Finding the biaxial strain in the (001) plane that gives RbHgF3 (cubic perovskite) a chosen band gap

In this part I wanted to find out at which biaxial strain in the (001) plane the band gap of RbHgF3 (cubic perovskite) reaches 1.007 eV, within 0.005 eV. To answer this I ran calculations with r2SCAN in Quantum ESPRESSO. The atomic positions and cell shapes come from a relaxation that I had done before with PBE. The settings available to me were 0, +1, +2 and +3 %, and no others.

I started at +2 % and got 0.933 eV. The first result was too low. To see which direction would bring it up, I also calculated at +3 % and got 0.906 eV. A linear estimate from the last two runs put the target at about -0.7 %. I could not use that value exactly, so I ran 0 % instead and obtained 1.009 eV. Because this result is within the tolerance of the target, I did not need any further runs.

Here are all the runs described above, in the order in which I carried them out.

| strain (%) | band gap (eV) |
|---|---|
| 2 | 0.933 |
| 3 | 0.906 |
| 0 | 1.009 |